I want to know at what biaxial strain in the (0001) plane the volume per atom of MoSe2 (P6_3/mmc) comes to 19.1 Å³, within 0.1 Å³, and I determine this from LDA calculations run in CP2K 2026.2. For this check, calculations are possible at -3, -2, -1 and 0 % only, and I cannot add intermediate settings.

At 0 % the result is 19.7 Å³. It is known that stretching a crystal usually gives it more volume. The value I have is too high, so I stepped to -1 % on the appropriate side and obtained 19.4 Å³. From the last two runs, a linear estimate points to about -2.0 %, so I chose -2 % as the nearest available setting. It gives 19.1 Å³. This value is acceptable, and I stopped the search.